**Finding the biaxial strain in the (001) plane that gives SrTe (rock salt) a set strain normal to the plane**

Task: find the biaxial strain in the (001) plane at which the strain normal to the plane of SrTe (rock salt) reaches -0.363 % within 0.040 %, using PBEsol calculations in VASP 6.6.1. The available settings are -1.6, -0.8, +0.8 and +1.6 %, and no others.

At +0.8 %: -0.192 %. The value is too high. Since a crystal that is stretched in a plane usually gets thinner across it, the next setting is +1.6 %, which gives -0.385 %. The result is close enough to -0.363 %, so the search is complete after two runs. Interpolated, the value -0.363 % itself lies at about +1.509 %.